Using MACE-MPA-0 in MACE 0.3.16, we calculate the longitudinal speed of sound of 11 crystals that contain tantalum one after the other until one of them comes within 0.060 km/s of 6.075 km/s. Earlier calculations provide the volume per atom of every candidate, as summarized in the following table.

```
candidate	structure	volume per atom (Å³)
Ta3NbP4	C2	15.49
TaNbAl4	Imma	16.09
Ba2YTaO6	P4/mmm	15.79
TiTaW2	P4mm	16.76
TiTaN2	P-3m1	10.40
Sr3Ta2NbO9	P-3m1	13.47
TaVO4	Pmn2_1	11.59
TaCo2Ir	P4/mmm	13.23
TiTaAl2	C2/m	16.31
TaSi3C4	P3m1	11.55
TaWSi2Ge2	P4/mmm	14.83
```

In crystals that contain tantalum, as earlier results show, the longitudinal speed of sound mostly decreases as the volume per atom becomes larger. This served as our guide in the search. The first candidate is TiTaAl2, and its longitudinal speed of sound comes out as 5.800 km/s. To bring the value up, we take Ta3NbP4, which has a smaller volume per atom (15.49 Å³). This gives 6.118 km/s. This is within the tolerance of the target value, so this crystal is the one we wanted and no further candidates need to be checked.